The task is to find the thickness of a film with (110) faces at which NiPd (P4/mmm) has a mean nearest-neighbour distance of 2.5494 Å, within 0.0020 Å, using EAM in LAMMPS 22 Jul 2025. The choice is limited to 3.8, 5.6, 7.5 and 9.4 Å, since runs are possible only there.

The search starts at 5.6 Å, which gives 2.5827 Å. The value is too high. With one run the direction is unknown, so a second is made at 7.5 Å, giving 2.5867 Å. The step moved away from the target. Going to the other side, at 3.8 Å, gives 2.5487 Å. That lies close enough to the target of 2.5494 Å, and the search stops here.